Target: a mean nearest-neighbour distance of 2.386 Å for SiGe (P2_1/m), within 0.002 Å. Setting varied: biaxial strain in the (001) plane. Each run is calculated with r2SCAN in the unnamed plane-wave code. Only the settings -2, -1, 0, +1 and +2 % are supported for runs.

At −1 %, the first run yields 2.368 Å.
The result is too low, and because stretching a crystal usually moves its atoms apart, the search moves to 0 %. This run gives 2.377 Å.
From the last two runs, a linear estimate places the target at about +1.0 %. At +1 %, the nearest setting available, the result is 2.385 Å.
That lies within the tolerance, which ends the search.